**Finding the biaxial strain in the (111) plane that gives Si (diamond) a target mean nearest-neighbour distance**

Aim: find the biaxial strain in the (111) plane at which Si (diamond) has a mean nearest-neighbour distance of 2.332 Å, within 0.001 Å, using rSCAN in GPAW 26.7.0. Settings are limited to -1.5, 0, +1.5 and +3 %.

The search starts at 0 %, which gives 2.356 Å. Stretching a crystal usually moves its atoms apart. With the current value too high, the next setting is -1.5 %, which yields 2.332 Å. With this result inside the tolerance, the search is complete.